# Progress on matching a set ionisation energy among films that contain arsenic

Which of 10 films that contain arsenic has an ionisation energy of 7.5 eV, within 0.1 eV? To answer this, we calculated the ionisation energy of the candidates one at a time, with PBE0@PBE in GPAW 26.7.0. We took the crystal structures as relaxed earlier with PBEsol.

For each of the candidates, the band gap is available from previous calculations, as shown below.

| candidate | crystal structure | film | band gap (eV) |
|---|---|---|---|
| Al7Sb2As5(110) | – | 14 Å, Sb at the surface | 1.5 |
| BAs(110) | zinc blende | 10.1 Å | 1.8 |
| Al2SbAs(11-20) | P3m1 | 8.4 Å | 2.5 |
| Al2GaIn3As3P3(010) | Cm | 6.1 Å | 1.7 |
| Cd2As2SeO6(110) | – | 11 Å, Se at the surface | 3.6 |
| GaIn2As2P(010) | Cm | 8.3 Å | 2.5 |
| Cd2As2O7(110) | – | 11 Å, O at the surface | 4.5 |
| K4ZnAs2(11-20) | R-3m | 8.5 Å | 1.5 |
| Cd2As2SO6(110) | – | 11 Å, S at the surface | 4.0 |
| AlTlAsP(11-20) | P3m1 | 8.2 Å | 2.4 |

For films that contain arsenic, previous results indicate that the ionisation energy tends to be higher where the band gap is larger, and the choice of the next candidate followed this trend.

A first calculation, for K4ZnAs2(11-20), yielded an ionisation energy of 3.6 eV.

This is too low, so we turned next to a crystal with a larger band gap, namely Cd2As2SO6(110), whose band gap is 4.0 eV. It gave 8.2 eV.

The last two results, joined by a straight line, suggest a band gap of about 3.6 eV. The nearest remaining candidate is Cd2As2SeO6(110) (3.6 eV), for which we found 7.5 eV.

The search therefore stopped with this crystal as the one being looked for.